This section seeks the strain along [11-20] under uniaxial stress that brings the density of Au5Sn (R32) to 16.183 g/cm³ within 0.005 g/cm³, using a series of PBE calculations in VASP. The set of settings at which calculations were possible is limited to -2, -1, 0, +1 and +2 %.

The search begins at 0 %, where the value obtained is 16.162 g/cm³. Given that the present result is too low, and given that stretching a crystal usually lowers its density, the appropriate next setting is -2 %. It gives 16.206 g/cm³.

A linear estimate from the last two runs places the target near -1.0 %. The closest setting that can be used is -1 %, and there the value is 16.186 g/cm³. Since this agrees with the target of 16.183 g/cm³ to within the tolerance, the search concludes after three runs.

All of the calculations mentioned in the preceding paragraphs are summarised below in chronological order.

```
strain (%)	density (g/cm³)
0	16.162
-2	16.206
-1	16.186
```